Target: a band gap of 10.63 eV within 0.20 eV, among 8 crystals of two elements. Each candidate is calculated in turn with HISS in the unnamed code. The crystal structures were relaxed beforehand with HSE06. The mean atomic mass of each candidate is already known:

```
candidate          mean atomic mass (u)
MgS (NiAs type)                   28.18
HfO2 (P4_2/nmc)                   70.16
MgS (rock salt)                   28.18
HfSe2 (P4_2/nmc)                 112.14
MgS (wurtzite)                    28.18
MgS (zinc blende)                 28.18
HfS2 (P4_2/nmc)                   80.87
MgF2 (rutile)                     20.77
```

Among crystals of two elements, those with a higher mean atomic mass have mostly had a smaller band gap in earlier results, and the choice of candidates follows this.

MgS (zinc blende) comes first and gives 5.09 eV.

Since the value is too low, the search moves to a lower mean atomic mass: MgF2 (20.77 u), giving 10.72 eV.

This crystal meets the target 10.63 eV within the tolerance and ends the search after two runs.